Calculations with PBEsol in VASP 6.6.1 are used to find out which strain along [001] under uniaxial stress brings the transverse strain of CdS (zinc blende) to −0.192 %, to within 0.040 %. No settings other than -1, -0.5, +0.5 and +1 % can be used in the calculations.

A first run is made at +1 %, and it gives −0.426 %. Because a crystal that is stretched in one direction usually shrinks across it, and the value at this point is too low, it makes sense to move to +0.5 %. This run gave −0.214 %. Since this lies within the tolerance, no further runs are needed.